Which of 14 crystals of space group P3m1 that contain antimony has an elastic constant C11 of 74.0 GPa, within 3.0 GPa? The elastic constant C11 is calculated one candidate at a time with PBEsol in VASP.

Earlier calculations provide the mean nearest-neighbour distance for all candidates. They are listed here.

| candidate | mean nearest-neighbour distance (Å) |
|---|---|
| Ga4SbAs2P | 2.44 |
| In4SbAs2P | 2.63 |
| GaIn5Sb6 | 2.78 |
| AlGa2InSb4 | 2.68 |
| Al6Sb3As2P | 2.51 |
| AlIn2Sb2P | 2.59 |
| Al4SbAs2P | 2.46 |
| AlGa2SbP2 | 2.40 |
| NaSbTe2 | 2.88 |
| In4Sb2AsP | 2.67 |
| Ga3InSb3As | 2.61 |
| InB2SbP2 | 2.15 |
| Ga4In2Sb3As3 | 2.54 |
| Ca2SbI | 3.08 |

The choice is guided by earlier results for crystals of space group P3m1 that contain antimony. In these, the elastic constant C11 is mostly lower where the mean nearest-neighbour distance is larger. The first candidate is Ga4In2Sb3As3. Its elastic constant C11 comes out at 99.2 GPa. Too high. Next is AlGa2InSb4, whose mean nearest-neighbour distance is larger at 2.68 Å. The result is 83.3 GPa. A straight line through the last two results puts the target at a mean nearest-neighbour distance of about 2.76 Å. Of those left, GaIn5Sb6 is nearest, with 2.78 Å. It gives 72.3 GPa. With 72.3 GPa, GaIn5Sb6 meets the target of 74.0 GPa. This took three runs.